## Crystals of space group P-3m1 that contain antimony screened by elastic constant C13

Which of 10 crystals of space group P-3m1 that contain antimony has an elastic constant C13 of 27.1 GPa, within 3.0 GPa? We calculate the elastic constant C13 with PET-OMat-S in UPET, one candidate at a time.

Earlier calculations give the mean nearest-neighbour distance of each candidate. Here they are.

\begin{tabular}{lr}
\hline
candidate & mean nearest-neighbour distance (Å) \\
\hline
ScMn2Sb2 & 2.74 \\
BaSrIn4Sb4 & 3.01 \\
Bi2SbS3 & 2.93 \\
AlSb2P3 & 2.69 \\
CuAgSb2 & 2.75 \\
CrFeSb2 & 2.64 \\
Mn3In2Co6Sb & 2.56 \\
Mn3Ga2Co6Sb & 2.46 \\
Mn3Al2Co6Sb & 2.45 \\
Au3Sn2Sb4 & 2.90 \\
\hline
\end{tabular}

We can lean on earlier results for crystals of space group P-3m1 that contain antimony. In those, crystals with a larger mean nearest-neighbour distance mostly had a lower elastic constant C13. The choice follows this trend.

First up is Au3Sn2Sb4, with an elastic constant C13 of 69.2 GPa. We are above the target. So we look for a larger mean nearest-neighbour distance. BaSrIn4Sb4, at 3.01 Å, gives 20.7 GPa. That is too low. So next we pick a crystal with a smaller mean nearest-neighbour distance: Bi2SbS3, at 2.93 Å. It gives 46.9 GPa. So far the results point to a window. The wanted crystal should have its mean nearest-neighbour distance between 2.93 Å and 3.01 Å. That follows from the data and from the rule we searched by. But no untried candidate sits in that window, so the search closes empty. Closest so far: BaSrIn4Sb4, with 20.7 GPa.